Among 12 hydrogen interstitials in crystals that contain hydrogen, the search looks for a defect formation energy of -0.521 eV, within 0.100 eV. Each candidate receives its own calculation with PBEsol in VASP.

The table below lists the maximum shift of a host atom for each candidate, taken from earlier calculations.

```json
[
  {"candidate": "LaH2", "crystal structure": "fluorite", "defect": "H interstitial, cell of 49 atoms", "max. shift of a host atom (Å)": 0.043},
  {"candidate": "KH", "crystal structure": "rock salt", "defect": "H interstitial, cell of 33 atoms", "max. shift of a host atom (Å)": 1.134},
  {"candidate": "LaYH2O4", "crystal structure": "Pm", "defect": "H interstitial, cell of 33 atoms", "max. shift of a host atom (Å)": 0.150},
  {"candidate": "CuH", "crystal structure": "wurtzite", "defect": "H interstitial, cell of 49 atoms", "max. shift of a host atom (Å)": 0.376},
  {"candidate": "AlHO2", "crystal structure": "Pmn2_1", "defect": "H interstitial, cell of 33 atoms", "max. shift of a host atom (Å)": 0.113},
  {"candidate": "NaHS", "crystal structure": "P2_1/m", "defect": "H interstitial, cell of 37 atoms", "max. shift of a host atom (Å)": 0.386},
  {"candidate": "LuH2", "crystal structure": "fluorite", "defect": "H interstitial, cell of 25 atoms", "max. shift of a host atom (Å)": 0.047},
  {"candidate": "MgH4C4O4", "crystal structure": "C2", "defect": "H interstitial, cell of 27 atoms", "max. shift of a host atom (Å)": 0.541},
  {"candidate": "NaHO", "crystal structure": "Pbcm", "defect": "H interstitial, cell of 25 atoms", "max. shift of a host atom (Å)": 1.384},
  {"candidate": "TiH", "crystal structure": "rock salt", "defect": "H interstitial, cell of 55 atoms", "max. shift of a host atom (Å)": 0.140},
  {"candidate": "CrHO2", "crystal structure": "Cm", "defect": "H interstitial, cell of 33 atoms", "max. shift of a host atom (Å)": 0.516},
  {"candidate": "ZrTiH2", "crystal structure": "Pmmm", "defect": "H interstitial, cell of 33 atoms", "max. shift of a host atom (Å)": 0.051}
]
```

Earlier results for hydrogen interstitials in crystals that contain hydrogen show that those with a larger maximum shift of a host atom mostly have a higher defect formation energy. This guides the choice of candidates.

1. The search starts with the H interstitial in NaHO, whose defect formation energy comes out at 2.299 eV.
2. The result exceeds the target. The search moves to a smaller maximum shift of a host atom and takes the H interstitial in MgH4C4O4 (0.541 Å), which gives 2.131 eV.
3. Too high. A candidate with a smaller maximum shift of a host atom follows, namely the H interstitial in LaH2 at 0.043 Å, and yields -0.619 eV.

This matches the target of -0.521 eV, and the search ends after three runs.